# Matching a target electron affinity within sheets that contain lead

Which of 10 sheets that contain lead has an electron affinity of 1.9 eV, within 0.1 eV? You calculate the electron affinity for one candidate at a time with HSE06 in VASP. All calculations use geometries relaxed beforehand with PBEsol. The following table shows, for each candidate, the band gap that earlier calculations report.

```
candidate,band gap (eV)
Pb2SO,2.006
GeSnPb6I16,2.815
PbI2,3.283
CdPbBr4,4.024
SnPb3I8,2.853
PbP,1.127
PbTiO3,4.107
Pb2BrN,1.541
PbSb2Te4,1.149
GePb3I8,3.055
```

For sheets that contain lead, previous calculations show that band gap and electron affinity mostly move in opposite directions. A larger band gap thus points to a smaller electron affinity, and we choose accordingly. The search begins with SnPb3I8. The calculation yields an electron affinity of 3.6 eV. Too high, so you choose PbTiO3, whose band gap is larger at 4.107 eV. The calculation gives 1.4 eV. A straight line through the last two results puts the target at a band gap of about 3.822 eV. Of the candidates left, CdPbBr4 comes nearest with 4.024 eV, and it gives 3.3 eV. After three runs, the search stops. The results and the search rule put the band gap of the wanted crystal between 4.024 eV and 4.107 eV. No untried candidate falls in this window, so the search returns no crystal. Of all results, PbTiO3 comes closest, with 1.4 eV.